Calculations with PET-OMAD-S in UPET are used to answer one question: at which biaxial strain in its plane does Tl2O (single layer) reach a mean nearest-neighbour distance of 2.509 Å, within 0.002 Å? Runs can only be made at -3, -1.5, 0, +1.5 and +3 %.

The first run, at 0 %, gives 2.521 Å. Here the result is too high. Since stretching a crystal usually moves its atoms apart, we can tell where to look rather than guess. The next run uses -1.5 %, and it yields 2.510 Å. That is close enough to 2.509 Å, and we can stop here.